Isotropic strain needed for a given pressure in ZnSnAs2 (chalcopyrite)

At what isotropic strain does the pressure of ZnSnAs2 (chalcopyrite) come to 4.1 GPa, within a tolerance of 0.4 GPa? Calculations with PBEsol in the unnamed plane-wave code are used to find out. For this question the available runs cover -3, -2.25, -1.5 and -0.75 % only.

The first run, at -2.25 %, gives 4.9 GPa. Given that compressing the lattice raises the pressure, a result that is too high calls for a move toward -1.5 %. The run there gives 3.1 GPa. Between the neighbouring settings -2.25 % and -1.5 % the result passes the target of 4.1 GPa, but neither of them lands within the tolerance. The best available is -2.25 %, which gives 4.9 GPa, and a straight line drawn between the two results meets the target at about -1.92 %.